In this example, the question is which of 10 crystals of space group Cm has a minimum direct gap of 0.4 eV, within 0.1 eV. We calculate the minimum direct gap for one candidate at a time, using WC in SIESTA.

Here is the volume per atom of every candidate, taken from earlier calculations:

| candidate | volume per atom (Å³) |
|---|---|
| Sc5InN6 | 13.501 |
| Al2Ga3Sb3P2 | 25.383 |
| Zn3CdSe4 | 24.291 |
| Zn3CdS4 | 20.895 |
| Ga4N3F3 | 11.133 |
| Ga3InO6 | 11.588 |
| AlGa2As3 | 23.243 |
| Zr2HfGeO8 | 13.393 |
| Al4In2As3P3 | 23.628 |
| AlGa2Sb3 | 29.309 |

What do earlier results for crystals of space group Cm tell us? Mostly, a larger volume per atom goes together with a smaller minimum direct gap, and we will let this guide the choice.

To start, we calculate Ga4N3F3 and obtain 0.8 eV. The value lies above the target. A crystal with a larger volume per atom is therefore next: Sc5InN6, whose volume per atom is 13.501 Å³. It gives 1.8 eV. The result for Sc5InN6 moved away from the target, against the rule of thumb. So volume per atom is not all that counts, and the search continues. Because the result is too high, we choose AlGa2As3, whose volume per atom of 23.243 Å³ is larger. Its result is 0.7 eV. Next, we draw a straight line through the last two results. It meets the target near a volume per atom of 25.900 Å³, so we take Al2Ga3Sb3P2, the closest remaining candidate at 25.383 Å³, and get 0.4 eV. This crystal matches the target, which ends the search after four runs.